Task: find the pressure at which Ge2Bi2Te3SeS (Cm) has a mean nearest-neighbour distance of 2.6929 Å (tolerance 0.0040 Å). Calculations are run with PBEsol in VASP 6.6.1. No settings other than 0, 2, 4 and 8 GPa can be run.

The search begins at 4 GPa, which gives 2.7018 Å. Because pressure usually brings the atoms closer together, and the value obtained so far is too high, the search was moved to 8 GPa. This run gave 2.6813 Å. Neither 4 GPa nor 8 GPa gives a result within the tolerance, although the target of 2.6929 Å lies between their results and no setting exists between the two. Closest result: 2.7018 Å, for 4 GPa. The target would be reached at about 5.7 GPa on a straight line between the two results.